### Tuning the volume per atom of Ti2AlO4 (spinel) through the pressure

At which pressure does the volume per atom of Ti2AlO4 (spinel) come to 10.288 Å³, within 0.030 Å³? This question is answered here with PET-OMat-S calculations in UPET. Only the settings 0, 3, 6, 9 and 12 GPa were available for the runs.

The search begins at 0 GPa, where the result is 10.437 Å³. It is known that pressure lowers the volume per atom. As the current value was too high, this pointed towards 6 GPa, and that run returned 10.143 Å³. From a linear estimate based on the last two runs, the target should be reached at about 3.0 GPa. Running at the nearest available setting, 3 GPa, gives 10.284 Å³. This is close enough to the target of 10.288 Å³, so the search ended after three runs.